# Finding the share of Sb replaced by As that gives AlIn2BSb4 (Pmm2) a target lattice parameter b

The question is at which share of Sb replaced by As the lattice parameter b of AlIn2BSb4 (Pmm2) reaches 8.573 Å, within 0.030 Å. I answered it with r2SCAN calculations in VASP 6.6.1. My runs are limited to 0, 12.5, 62.5, 87.5 and 100 %, with nothing in between.

I started at 62.5 % and got 8.152 Å.

The value is below the target, and with a single point I can't tell the direction, so I tried 12.5 % next, which gives 8.563 Å.

That meets the target within the tolerance, after two runs.